My question here is which of 15 crystals that contain zinc reaches a minimum direct gap of 3.38 eV, with a tolerance of 0.10 eV. I answered it by calculating candidates one after another with PBE in CP2K. I did not relax the structures with the method used for the properties but beforehand, with PBEsol. The candidates and their known mean atomic masses are as follows.

| candidate | structure | mean atomic mass (u) |
|---|---|---|
| La2ZnSiO6 | P4/mmm | 47 |
| ZnHgSeS | R3m | 94 |
| Zn2CdTe3 | I-4m2 | 104 |
| MgZnCd2O4 | Amm2 | 47 |
| Zn8Cd2TeSeS8 | Pm | 61 |
| Mg2Zn5O7 | Cm | 35 |
| Mg2ZnO3 | I4/mmm | 27 |
| ZnS | zinc blende | 49 |
| ZnSiS3 | Cc | 38 |
| ZnCdGeSnO6 | R3 | 47 |
| MgHf2ZnO6 | R3 | 54 |
| Zn4CdSeS4 | R3m | 58 |
| ZnAl2O4 | spinel | 26 |
| ZnCdHgS3 | P3m1 | 79 |
| MgZn5S6 | P3m1 | 45 |

To choose among the candidates, I rely on a trend seen in earlier results for crystals that contain zinc: where the mean atomic mass is higher, the minimum direct gap is mostly smaller.

The first candidate is ZnCdGeSnO6, with a minimum direct gap of 1.64 eV. Too low. The next choice is therefore ZnAl2O4, with a lower mean atomic mass of 26 u. Its result is 4.05 eV. A straight line through the last two results puts the target at a mean atomic mass of about 32 u. Of the remaining candidates, Mg2Zn5O7 comes nearest, at 35 u, and it gives 1.29 eV. On a linear estimate, the target corresponds to a mean atomic mass of about 28 u. Among the candidates not yet tried, Mg2ZnO3 is closest with 27 u. Its result is 3.42 eV. This is the crystal I was looking for, so the search ends here, after four runs.